### How the pressure sets the volume per atom of SeC2S2N2 (Pnma)

Here we want to know what pressure brings the volume per atom of SeC2S2N2 (Pnma) to 17.787 Å³, within a tolerance of 0.080 Å³. Each step is a calculation with r2SCAN+D4 using the unnamed plane-wave code. Before you choose, check which settings are available. The calculations exist only for 0, 0.5, 1 and 1.5 GPa.

Our first try is at 0 GPa, and it gives 19.403 Å³.
So far the value is too high. Since pressure lowers the volume per atom, the next setting should lie on the side this points to, so we try 0.5 GPa. It gives 18.702 Å³.
From the last two runs, a linear estimate puts the target at roughly 1.15 GPa. We take 1 GPa, the nearest available setting, and obtain 18.168 Å³.
Next, we draw a straight line through the last two points. It meets the target near 1.36 GPa, so we run at 1.5 GPa, the closest setting, and get 17.732 Å³.
That is within the tolerance of the target, so the search is finished.